# Tuning the density of NaBiS2 (R-3m) through the biaxial strain in the (0001) plane

At which biaxial strain in the (0001) plane does the density of NaBiS2 (R-3m) come to 5.36 g/cm³, within 0.01 g/cm³? This is determined here by calculations with r2SCAN+D3(BJ), carried out in GPAW. Runs can be performed at -1.6, -0.8, 0, +0.8 and +1.6 %, and at no settings in between.

The search begins at -0.8 %, with a result of 5.31 g/cm³.

At this point the result is too low. It is known that stretching a crystal usually lowers its density. This points the search toward -1.6 %, where the value is 5.36 g/cm³. The value is close enough to the target, and the search ends after two runs.